This entry searches for the biaxial strain in the (010) plane at which Hg6Si2O7 (C2/m) has a strain normal to the plane of 2.0 %, within 0.4 %. All runs use PBEsol in VASP 6.6.1. Runs are available only at -2, -1, +1 and +2 %.

Starting at -2 % gives 4.1 %. Current value: too high. It is known that a crystal that is stretched in a plane usually gets thinner across it. That points to +1 %, which gives -1.9 %. By a straight line through the last two results, the target lies near -0.9 %. So the next run is at -1 %. It gives 2.0 %. 2.0 % at -1 % is close enough to 2.0 %. The search ends after three runs.